# How we set the density of Al3InSb4 (P-43m) by changing the share of Al replaced by Ga

We wanted to find the share of Al replaced by Ga at which Al3InSb4 (P-43m) had a density of 5.3 g/cm³, give or take 0.1 g/cm³. For that we ran PET-OMAD-S in UPET 0.3.1. Only the settings 0, 33.3, 66.7 and 100 % are admissible for the calculations.

The first run, at 33.3 %, gave 5.0 g/cm³.
The value so far was too low. One point could not tell us the direction, so a second run at 66.7 % was needed, and it gave 5.3 g/cm³.
This result was close enough to the target of 5.3 g/cm³, and the search ended after two runs.